Dependence of the mean nearest-neighbour distance of GaP (zinc blende) on share of P replaced by As

For GaP (zinc blende), the share of P replaced by As was sought at which the mean nearest-neighbour distance equals 2.450 Å to within 0.004 Å, using VASP with SCAN. Only the settings 0, 50, 75 and 100 % can be used for the runs.

An initial calculation at 75 % resulted in 2.407 Å. A value below the target was obtained, and one run alone gives no direction, so 0 % was tried next, with the result 2.364 Å.

Since the result departed further from the target, the search was continued on the other side at 100 %, where 2.451 Å was obtained. This is within the tolerance of the target, and the search was ended after three runs.